Let us ask at what strain along [100] under uniaxial stress the band gap of HfSiO4 (I4_1/amd) equals 7.142 eV, allowing a tolerance of 0.007 eV. The answer comes from calculations with HSE06@PBE, made in GPAW 26.7.0. The crystal structures had been relaxed beforehand with another method, PBE. Calculations are available only at the following settings: 0, +1.2, +2.4 and +3.6 %.

We begin at 0 % and obtain 7.280 eV. A value that is too high at the very edge of the range leaves only one side to search. Of the settings on that side, +2.4 % comes next. It gives 7.188 eV. A straight line through the last two runs reaches the target at about +3.6 %. The nearest setting available is +3.6 %, which gives 7.144 eV. The target of 7.142 eV is thus met within the tolerance, and the search ends.